Tuning the volume per atom of TiN (rock salt) through the biaxial strain in the (110) plane

Which biaxial strain in the (110) plane brings the volume per atom of TiN (rock salt) to 9.589 Å³, within 0.020 Å³? PBEsol calculations in GPAW give the answer. Calculations can be done at -1, 0, +1 and +2 % and at no other settings.

The first run, at 0 %, gives 9.330 Å³.

The current result is too low. This points to +2 %, because stretching a crystal usually gives it more volume, and the run at +2 % gives 9.591 Å³. The target, 9.589 Å³, is reached within tolerance, so the search ends here after two runs.